To find which of 16 crystals that contain germanium reached a band gap of 5.005 eV, within 0.200 eV, candidates were calculated singly with revPBE in SIESTA 5.4.2. The atomic positions and cells came from an earlier relaxation with r2SCAN.

For each candidate, the mean atomic mass was known beforehand:

\begin{tabular}{lrr}
\hline
candidate & structure & mean atomic mass (u) \\
\hline
BaTiGe & P4/nmm & 85.94 \\
Si9Ge & I-4 & 32.54 \\
Ti2V2Si3Ge & Pm & 44.31 \\
Si3GeO8 & C2 & 23.74 \\
ZrTi3Si2Ge2 & Pm & 54.53 \\
Si5Ge7P16 & P1 & 40.87 \\
PtRuSiGe & P2\_1 & 99.22 \\
Si7Ge2Sn & Cm & 46.06 \\
Si2GeC & P1 & 35.20 \\
ScAuGe & P6\_3mc & 104.85 \\
Hf3GeO8 & P2/m & 61.34 \\
SiGe3O8 & C2 & 31.16 \\
GeO2 & P4\_12\_12 & 34.88 \\
TiWGe & P-62m & 101.45 \\
Si5Ge7N16 & P1 & 31.18 \\
SiGeO4 & C222\_1 & 27.45 \\
\hline
\end{tabular}

Among crystals that contain germanium, a higher mean atomic mass had mostly gone together with a smaller band gap in earlier results. The search made use of this. First came SiGe3O8, and its band gap turned out to be 3.970 eV. Too low, and the search moved to a lower mean atomic mass, choosing Si3GeO8 (23.74 u), which gave 5.036 eV. This crystal met the target, and the search ended there.